**Search for the pressure that gives NdTaZnPbO6 (F-43m) a target volume per atom**

The question is at which pressure the volume per atom of NdTaZnPbO6 (F-43m) reaches 12.5 Å³, within 0.1 Å³. Calculations with MACE-MPA-0 in MACE 0.3.16 answer it. Calculations can be performed at 0, 5, 10, 15 and 20 GPa and at no other setting.

At 5 GPa, the first run gives 12.8 Å³. The current value is too high. It is known that pressure lowers the volume per atom. The next setting is chosen on that basis. The run uses 15 GPa. It gives 12.2 Å³. By a straight line through the last two points, the target lies near 10.0 GPa. 10 GPa is the nearest setting available. It yields 12.5 Å³. This matches the target of 12.5 Å³ closely enough. The search ends.